The question here: at what biaxial strain in the (110) plane does the density of Nb3Ge (Pm-3n) reach 8.919 g/cm³, within 0.020 g/cm³? We answer it with LDA calculations in GPAW 26.7.0. Calculations can be done at -2, -1, 0, +1 and +2 % and at no other settings.

A first run at 0 % comes out at 9.016 g/cm³. We are too high at the moment. Recall that stretching a crystal usually lowers its density. Following that, we try +2 % next, which gives 8.847 g/cm³.

Going by a straight line through the two latest runs, the target sits at about +1.1 %. We run at +1 % and obtain 8.932 g/cm³. This lands close enough to 8.919 g/cm³, and we stop.